### The volume per atom of Zn2GaCuS4 (I-42m) as a function of strain along [001] under uniaxial stress: locating a target value

At what strain along [001] under uniaxial stress does the volume per atom of Zn2GaCuS4 (I-42m) reach 19.617 Å³, to within 0.008 Å³? We answer this with PET-OMat-S calculations in UPET. Since calculations could be done at -1.5, -0.75, 0, +0.75 and +1.5 % only, the question must be answered among these values.

The first run, at 0 %, gives 19.635 Å³. With the value too high, the relevant fact is that stretching a crystal usually gives it more volume. Accordingly the next run uses -1.5 %, giving 19.553 Å³.

Since the target falls between the values at -1.5 % and 0 %, we try -0.75 %, which lies in between, and obtain 19.595 Å³. No available setting meets the tolerance. The neighbouring settings -0.75 % and 0 % bracket 19.617 Å³, yet both miss it. 0 % comes closest, with 19.635 Å³, and linear interpolation puts the target at roughly -0.34 %.